Here 11 crystals of space group Cmmm are screened for a Fermi velocity of 10.340 ×10⁵ m/s, with a tolerance of 0.300 ×10⁵ m/s, by calculating one candidate after the other with LDA in VASP 6.6.1. For each candidate, the volume per atom is known from previous calculations and is shown below.

```
candidate,volume per atom (Å³)
In2AgAu,20.1
MnNi2Cu,10.5
TiW,15.3
AgAuSb2,21.5
NbW,16.2
Ta2CuRu,14.8
LiAg3,15.5
HfTiSi2,15.3
AgAuPd2,15.4
TiVSi2,13.1
ZrTa,18.9
```

Since earlier results for crystals of space group Cmmm show that a larger volume per atom mostly comes with a higher Fermi velocity, that relation is used to decide which candidate to try.

The search begins with MnNi2Cu, for which the Fermi velocity is 2.573 ×10⁵ m/s. The result is too low, so a crystal whose volume per atom is larger comes next. That is ZrTa (18.9 Å³), which gives 4.439 ×10⁵ m/s. The value falls short, so the next choice is AgAuSb2, whose volume per atom of 21.5 Å³ is larger. Its result is 12.140 ×10⁵ m/s. Following a linear estimate based on the last two results, a volume per atom near 20.9 Å³ should hit the target. Among the candidates left, In2AgAu (20.1 Å³) is nearest and gives 10.429 ×10⁵ m/s. Since this meets the target value 10.340 ×10⁵ m/s, the search is finished.